For Ge (diamond) we seek the share of Ge replaced by Sn that brings its mean nearest-neighbour distance to 2.741 Å, allowing a tolerance of 0.010 Å. The calculations are run with PBE in CP2K 2026.2. The settings at which a run can be made are 0, 25, 62.5, 75 and 100 %, and none besides.

The first run, at 0 %, gives 2.501 Å.

With the first run made at a limit of the range and its value too low, settings on only one side are left for consideration. 25 % is selected next. The result is 2.573 Å.

From a linear estimate, about 83 % should hit the target. The closest available setting is 75 %, and its result is 2.773 Å.

A straight line through the last two runs reaches the target at about 67 %. The nearest available setting is 62.5 %, which gives 2.739 Å.

That result is close enough to the target of 2.741 Å, and the search ends after four runs.